## Screening crystals that contain indium for a target minimum direct gap

We ask which of 10 crystals that contain indium has a minimum direct gap of 1.52 eV, within 0.08 eV, and calculate the minimum direct gap one candidate at a time with r2SCAN+rVV10 in VASP. Before these calculations, we relax the crystal structures with PBEsol.

The known mean atomic mass of all candidates appears in the table below.

| candidate | mean atomic mass (u) |
|---|---|
| AlGaIn2O6 (R3) | 42.23 |
| AlGa2InAs4 (P-42m) | 72.62 |
| AlInAsP (P3m1) | 61.92 |
| YScInN3 (P3m1) | 48.45 |
| ScGa2In3N6 (Cm) | 51.08 |
| AlIn4Sb3As2 (Cm) | 100.14 |
| YAlIn2N4 (Pm) | 50.19 |
| Al2GaInSb4 (Pm) | 90.69 |
| In2AsP (R3m) | 83.88 |
| In2Ag2GeS6 (Cc) | 64.58 |

Earlier results for crystals that contain indium show that those with a higher mean atomic mass mostly have a smaller minimum direct gap. This guides the choice of candidates.

For AlGa2InAs4, the first candidate, we obtain a minimum direct gap of 0.93 eV. The value falls short, so we move to AlInAsP, with a lower mean atomic mass of 61.92 u. It returns 1.72 eV. A linear estimate from the last two results suggests a mean atomic mass of about 64.63 u. Among those left, In2Ag2GeS6 is nearest, at 64.58 u. Its result is 1.20 eV. The search rule, applied to the results so far, puts the mean atomic mass of the wanted crystal between 61.92 u and 64.58 u. No remaining candidate has a mean atomic mass in that window, so the screening stops here. The nearest value comes from AlInAsP, with 1.72 eV.